**Finding the thickness of a film with (11-20) faces that gives MoP (WC type) a target mean nearest-neighbour distance**

This search asks at which thickness of a film with (11-20) faces the mean nearest-neighbour distance of MoP (WC type) reaches 2.3982 Å, within 0.0010 Å. PET-OMAD-S calculations in UPET 0.3.1 answer it. Runs exist only at the following settings: 4.8, 6.4, 8 and 9.6 Å.

At 8 Å, the first calculation yields 2.4008 Å. The result exceeds the target. To learn which way to move, we add a run at 9.6 Å and get 2.4051 Å. Since the result moves away from the target, the next run goes to 4.8 Å, on the other side. It gives 2.3846 Å. With the target between the values at 4.8 Å and 8 Å, we try 6.4 Å next. It gives 2.3982 Å. This lies within the tolerance, so the search stops.

The following table records all runs from this section in the order they ran.

| thickness (Å) | mean nearest-neighbour distance (Å) |
|---|---|
| 8 | 2.4008 |
| 9.6 | 2.4051 |
| 4.8 | 2.3846 |
| 6.4 | 2.3982 |